The question is which of 12 crystals that contain sulfur has a density of 6.78 g/cm³, within 0.20 g/cm³. I answer it by calculating the candidates one after another with r2SCAN in the unnamed code.

The candidates are listed below with their known values of mean atomic mass.

| candidate | structure | mean atomic mass (u) |
|---|---|---|
| Ta2SeSN2 | P4mm | 83.5 |
| InCu2BS4 | I-4 | 47.6 |
| CdHg2S3 | Imm2 | 101.6 |
| Ga2TeSeS | Cc | 75.6 |
| MgPbS2 | I4/mcm | 73.9 |
| Cu2HgSnTeSeS2 | Cm | 89.6 |
| Zn3Cd2SeS4 | R3m | 62.8 |
| Sn3PbSeS3 | Pm-3m | 92.3 |
| HgGeTeS | P4/mmm | 108.2 |
| InTl3S4 | I422 | 107.0 |
| Ba2MgS3 | P-3m1 | 65.9 |
| Ir2CS | P6_3/mmc | 107.1 |

Among crystals that contain sulfur, earlier results show that a higher mean atomic mass mostly goes with a higher density. I let this guide which candidate to try.

First I calculated CdHg2S3, and the density is 6.54 g/cm³. Since the result is too low, I moved to InTl3S4, whose mean atomic mass is higher at 107.0 u. The result is 6.72 g/cm³. This is the crystal I was looking for, so the search ends after two runs.